The task is to find, among 12 crystals that contain oxygen, one whose Debye temperature equals 227.00 K to within 10.00 K. Candidates are calculated one after another with SG4, using VASP. The table below lists the candidates together with their volume per atom, as obtained in earlier calculations.

| candidate | volume per atom (Å³) |
|---|---|
| Mg2Al3GaO8 (R-3m) | 9.715 |
| SnO2 (I4_1/amd) | 13.786 |
| CaGeO3 (cubic perovskite) | 10.456 |
| MgAlGaO4 (Imma) | 9.956 |
| Ba2Cu2O3 (C2/m) | 20.528 |
| Ba2ZrTiO6 (Fm-3m) | 13.504 |
| MgAl2O4 (spinel) | 9.473 |
| Ca2MgO3 (P-3m1) | 12.183 |
| SnO2 (rutile) | 12.205 |
| Mg2AlGa3O8 (R-3m) | 10.195 |
| SnO2 (Pbca) | 12.763 |
| BaGeO3 (cubic perovskite) | 11.912 |

For crystals that contain oxygen, earlier work suggests a general tendency: where the volume per atom is larger, the Debye temperature is mostly lower. The search makes use of this.

The first candidate is BaGeO3, whose Debye temperature comes out as 582.06 K. With the value above the target, Ba2Cu2O3 is chosen for its larger volume per atom of 20.528 Å³. Its result is 224.16 K. This crystal is therefore the one sought, and the search ends here.